Li2TaNbO6 (R3): biaxial strain in the (0001) plane required for a given band gap

This search determined the biaxial strain in the (0001) plane at which the band gap of Li2TaNbO6 (R3) equalled 3.35 eV within 0.01 eV, using AM05 in SIESTA. At no setting other than 0, +0.8, +1.6 and +2.4 % was a run possible.

The search began at 0 %, where the calculation gave 3.38 eV.

At the outermost setting, the first run had returned a value above the target. The search continued on the one remaining side with +0.8 %, which gave 3.35 eV.

This lay within the tolerance, and no further settings were tried.